**Matching a required effective electron mass within a set of crystals of space group P3m1**

The task was to find which of 13 crystals of space group P3m1 has an effective electron mass of 0.099 mₑ, within 0.010 mₑ. The effective electron mass was calculated for one candidate at a time with r2SCAN in GPAW. From earlier calculations, the minimum direct gap was available for every candidate:

```
candidate    minimum direct gap (eV)
Mg3Hg3Te5Se                      0.7
Mg8TeSe3S4                       1.9
Zn5HgTe6                         1.0
MgZnCd4S6                        1.9
AlGa5Sb6                         0.5
BeCdSeS                          1.6
HgPbS2                           1.2
AlBSbP                           1.4
ScAlP2                           2.1
Ge5SnTeSe5                       0.6
AlGeP                            1.4
ScInO3                           2.8
Cd4Pb2Se3S3                      1.7
```

The candidates were ordered using a trend found in earlier results for crystals of space group P3m1: those with a larger minimum direct gap mostly had a larger effective electron mass.

HgPbS2 was calculated first. Its effective electron mass came out at 0.218 mₑ.

Since the value exceeded the target, Mg3Hg3Te5Se was chosen for its smaller minimum direct gap of 0.7 eV. The result was 0.082 mₑ.

Drawing a straight line through the last two points gave a minimum direct gap of about 0.8 eV. Zn5HgTe6, with 1.0 eV, was nearest among those left and yielded 0.092 mₑ.

The requirement was met, and no further crystals were examined.